We sought the pressure at which the Fermi velocity of Si2SnC (Pmm2) reaches 8.559 ×10⁵ m/s within 0.020 ×10⁵ m/s, using optB86b-vdW calculations in VASP. These calculations were performed on structures relaxed earlier with PBE. Calculations are available only at the following settings: 0, 3, 6, 9 and 12 GPa.

The search started at 0 GPa with a result of 8.280 ×10⁵ m/s. A value below the target at the limiting setting restricted the search to the settings on the opposite side. Accordingly, 6 GPa was chosen for the second run, and it gave 8.564 ×10⁵ m/s. With the target of 8.559 ×10⁵ m/s reproduced within the tolerance, the search is complete.